The target is a formation energy of -1.066 eV/atom, within 0.100 eV/atom. The candidates are 13 crystals of four elements. One candidate at a time is calculated with PBEsol in GPAW.

The table below lists one value per candidate. That value is the volume per atom, taken from earlier calculations.

| candidate | structure | volume per atom (Å³) |
|---|---|---|
| BaSrNb2O6 | Fm-3m | 13.2 |
| Sc2TaNbO8 | P2 | 11.5 |
| LiMgPdSn | P-42m | 16.8 |
| Al2InSbAs2 | I-4m2 | 26.6 |
| Sr2NbAlO6 | P4/mmm | 11.8 |
| La2YScO6 | P4/mmm | 14.3 |
| GeSnTeSe | R3m | 26.2 |
| BaSrCd4P4 | C2/m | 24.0 |
| YTaW2Mo2 | Imm2 | 18.0 |
| HfTiTaSi6 | P2 | 14.7 |
| Y2Pd2SiTe | R3m | 21.9 |
| TiGe3N4O2 | P1 | 14.8 |
| CaCdAsI | P-6m2 | 33.5 |

The choice of candidate follows a rule for crystals of four elements. In earlier results, a larger volume per atom mostly came with a higher formation energy.

First, Sr2NbAlO6 is calculated. It gives -3.059 eV/atom.

The value is too low. The search moves to a larger volume per atom. For Y2Pd2SiTe, with 21.9 Å³, the result is -1.016 eV/atom.

This result meets the target of -1.066 eV/atom. The search ends with this crystal.